In this example, the pressure is sought at which the lattice parameter c of Mg2SiSnN4 (C2) reaches 9.200 Å, within 0.010 Å. The question is answered by calculations with r2SCAN in VASP. For this question, the settings at which runs can be carried out are 0, 4, 8, 12 and 16 GPa, and no others.

To begin with, a calculation is made at 0 GPa. It gives 9.282 Å. So far the result is too high. It is known that pressure usually shortens the lattice parameters. Accordingly, 4 GPa is tried next, and 9.201 Å is obtained. The result is close enough to the target, 9.200 Å, and no further runs are needed. In total, two runs were made.